I want the density of LiPN2 (I-42d) to come to 3.07 g/cm³, within 0.02 g/cm³, and I search for the pressure that achieves this with r2SCAN calculations in VASP. Keep in mind that the calculations cover just 0, 5, 10, 15 and 20 GPa. Values in between were not computed.

I start at 20 GPa and get 3.30 g/cm³. The current result is too high. I use the fact that pressure raises the density to choose the side, and run 15 GPa. The result is 3.23 g/cm³. The linear estimate from the last two runs is about 3.6 GPa. I use 5 GPa, the nearest available setting, which gives 3.07 g/cm³. This is within the tolerance of the target, so I stop here after three runs.

I summarize the runs described so far in this table, keeping the order in which they were done.

| pressure (GPa) | density (g/cm³) |
|---|---|
| 20 | 3.30 |
| 15 | 3.23 |
| 5 | 3.07 |